### Screening of crystals of space group Cm for maximum zone-centre phonon frequency without LO shift

This memo describes a search among 14 crystals of space group Cm for one with a maximum zone-centre phonon frequency without LO shift of 327.10 cm⁻¹, within 10.00 cm⁻¹. Candidates are calculated one by one with MACE-MPA-0 in MACE 0.3.16.

For each candidate, the bulk modulus is already known from previous calculations and is listed below.

| candidate | bulk modulus (GPa) |
|---|---|
| AlGaIn3P5 | 78.2 |
| Si5GePb2 | 49.9 |
| Cu2GeTe3 | 41.6 |
| La4S5O | 59.2 |
| ZrSn3Se2S6 | 32.2 |
| Al4SbAs3 | 71.3 |
| MgCo5O6 | 153.9 |
| Zr3Ti3CrN7 | 234.9 |
| Al2BSb2As | 68.6 |
| Al5GaAs5P | 83.2 |
| ZrTa3WC5 | 367.3 |
| Zr2Sn2SeS7 | 36.5 |
| GaB5P6 | 128.5 |
| Lu2TiNbO7 | 98.0 |

Among crystals of space group Cm, a higher bulk modulus has in earlier results mostly gone with a higher maximum zone-centre phonon frequency without LO shift. The choice of candidates is guided accordingly.

1. A first calculation, for AlGaIn3P5, gives 402.47 cm⁻¹.
2. Since the result exceeds the target, the next candidate should have a lower bulk modulus. This is ZrSn3Se2S6 (32.2 GPa), which gives 305.93 cm⁻¹.
3. Drawing a straight line through the two most recent results gives a bulk modulus of roughly 42.3 GPa. Among those left, Cu2GeTe3 (41.6 GPa) is nearest and yields 194.14 cm⁻¹.
4. The calculation for Cu2GeTe3 runs against the rule of thumb, moving the result away from the target. Other influences besides the bulk modulus must be present. The search continues. With the result too low, a candidate with a higher bulk modulus is selected, namely Al4SbAs3 at 71.3 GPa. It yields 328.29 cm⁻¹.

The search is therefore complete, with this crystal as the result after four runs.